We searched 11 crystals of space group I-4m2 for a maximum zone-centre phonon frequency without LO shift of 689 cm⁻¹ within 30 cm⁻¹, calculating one candidate at a time with MACE-MPA-0 in MACE.

The table lists the bulk modulus of each candidate, taken from earlier calculations.

| candidate | bulk modulus (GPa) |
|---|---|
| Zr2TiSiO8 | 194 |
| NaLiLu2O4 | 106 |
| CaCoNiAs2 | 73 |
| YCoCuP2 | 100 |
| In3SbP2 | 56 |
| ScBS3 | 92 |
| Ge3SnPb2 | 34 |
| HfGe2SnO8 | 191 |
| TaInSi2O8 | 213 |
| AlGa2P3 | 85 |
| TaAlO4 | 175 |

Among crystals of space group I-4m2, a higher bulk modulus has mostly gone with a higher maximum zone-centre phonon frequency without LO shift in earlier results. The choice follows this.

1. The search begins with ScBS3, at 579 cm⁻¹.
2. Below the target, hence NaLiLu2O4 next, whose bulk modulus of 106 GPa is higher. Result: 445 cm⁻¹.
3. The result for NaLiLu2O4 went against the expected trend, so factors besides the bulk modulus matter. The search goes on. Since the value is too low, we pick TaAlO4 with its higher bulk modulus (175 GPa) and obtain 702 cm⁻¹.

That matches 689 cm⁻¹ within tolerance, and this crystal is the one looked for, found after three runs.